The task is to find, among 10 crystals of space group I-4 that contain phosphorus, a crystal with an estimated Vickers hardness of 10.3 GPa, within 0.1 GPa. Candidates are calculated one at a time with PBEsol in VASP. Earlier calculations give the following values of volume per atom for the candidates.

| candidate | volume per atom (Å³) |
|---|---|
| Ga5AsP4 | 20.55 |
| Ga4InP5 | 21.05 |
| Al5AsP4 | 20.93 |
| InB4Sb4P | 18.77 |
| In5AsP4 | 25.93 |
| Al4Sb2AsP | 25.17 |
| Al5As4P | 22.40 |
| Al4SbAs2P | 23.71 |
| Al4InSb4P | 28.09 |
| Ga4InSb4P | 27.61 |

In earlier results for crystals of space group I-4 that contain phosphorus, the estimated Vickers hardness is mostly lower when the volume per atom is larger. This relation is used to select the next candidate.

The calculation for Al5As4P, chosen first, gives an estimated Vickers hardness of 6.1 GPa.

Too low. Moving to a smaller volume per atom, the next candidate is InB4Sb4P (18.77 Å³), with a result of 10.3 GPa.

This matches the target within the tolerance, so this crystal is the one sought.